Here we search for the strain along [11-20] under uniaxial stress that gives AlGa2SbAs2 (P3m1) a density of 4.90 g/cm³, within 0.01 g/cm³. Each run is a calculation with PET-OMat-S+D3(BJ) in UPET. The available settings are -3, -2, -1 and 0 %, and runs can only be done at these values.

We start at 0 % and get 4.85 g/cm³.
The current result is too low. We can use what we know, namely that stretching a crystal usually lowers its density, to pick -1 % as the next setting. It gives 4.88 g/cm³.
Following a straight line through the last two runs, the target should be at about -1.7 %. So we try -2 %, the nearest available setting, and get 4.90 g/cm³.
That is close enough to the target of 4.90 g/cm³, so the search stops here after three runs.